Selection of a crystal with a target band gap from crystals that contain lithium

A band gap of 2.08 eV, within 0.20 eV, is the target of this search among 11 crystals that contain lithium. For each candidate, the band gap is obtained from a separate mBEEF calculation in VASP 6.6.1. The following table lists the mean nearest-neighbour distance of every candidate, as known from earlier calculations.

```
candidate,structure,mean nearest-neighbour distance (Å)
NaLi2Sb,Heusler,2.9026
LiCo2Ge,Heusler,2.3830
NaLi2As,Heusler,2.7466
Na5Li3,Im-3m,3.3754
Li4SnO4,Cmcm,1.9387
NaLi2P,Heusler,2.6655
LiGaSe2,I-42d,2.4513
LiGaSeS,I2_12_12_1,2.3639
LiTaO3,R3c,1.9160
Li3PO4,Pmn2_1,1.6812
LiAuIr2O6,R3,1.9679
```

For crystals that contain lithium, it is known from earlier results that a larger mean nearest-neighbour distance is mostly accompanied by a smaller band gap. This trend is used to select the next candidate.

The calculation of Na5Li3 is carried out first and gives 0.00 eV. This result is below the target, so a crystal with a smaller mean nearest-neighbour distance is taken next: NaLi2Sb, whose mean nearest-neighbour distance is 2.9026 Å. It gives 1.20 eV. A linear estimate from the last two results places the target near a mean nearest-neighbour distance of 2.5559 Å. The closest remaining candidate is LiGaSe2, at 2.4513 Å, which yields 2.82 eV. From the last two results, a linear estimate points to a mean nearest-neighbour distance of roughly 2.6574 Å. Among those left, NaLi2P is closest with 2.6655 Å. It returns 2.18 eV. This is within the tolerance around the target of 2.08 eV, so this crystal is the one sought. The search is ended after four runs.